The task is to find, among 13 crystals of three elements, one with an elastic constant C12 of 25.3 GPa within 5.0 GPa. Candidates are calculated one after another using PBE in SIESTA. Earlier calculations give the mean nearest-neighbour distance of each candidate, as listed in the table below.

\begin{tabular}{lr}
\hline
candidate & mean nearest-neighbour distance (Å) \\
\hline
GaBi3Br3 (Pm-3m) & 3.09 \\
NaCdO2 (P4/mmm) & 2.30 \\
TaNbN2 (P-6) & 2.09 \\
ScGaO3 (R32) & 2.02 \\
Cu2GeO4 (I-42m) & 1.86 \\
ReMoP2 (P-3m1) & 2.45 \\
Li3AuBr4 (I4/mmm) & 2.77 \\
Al2GaAs3 (I-4m2) & 2.50 \\
TiSiO4 (F-43m) & 1.67 \\
LiOsO3 (R-3c) & 1.94 \\
HfPtSi (half-Heusler) & 2.64 \\
BaTaO3 (cubic perovskite) & 2.23 \\
Ca2AsH (P4/mmm) & 2.56 \\
\hline
\end{tabular}

Earlier results for crystals of three elements show that those with a larger mean nearest-neighbour distance mostly have a lower elastic constant C12, and we use this to guide the choice.

First, LiOsO3 is calculated, giving an elastic constant C12 of 113.5 GPa. Too high. A larger mean nearest-neighbour distance should help, so Ca2AsH is next, with a mean nearest-neighbour distance of 2.56 Å. It gives 34.0 GPa. From a straight line through the two most recent results, we need a mean nearest-neighbour distance of about 2.63 Å. HfPtSi, with 2.64 Å, is the closest of the remaining candidates and gives 135.2 GPa. Contrary to the rule of thumb, HfPtSi takes us further from the target. Clearly the mean nearest-neighbour distance does not decide everything, but we carry on. Since the value is too high, we try GaBi3Br3, whose mean nearest-neighbour distance is larger at 3.09 Å. The result is 14.6 GPa. Too low. A smaller mean nearest-neighbour distance should help, so Li3AuBr4 is next, with a mean nearest-neighbour distance of 2.77 Å. It gives 22.6 GPa. The search ends with Li3AuBr4, whose value of 22.6 GPa is within the tolerance.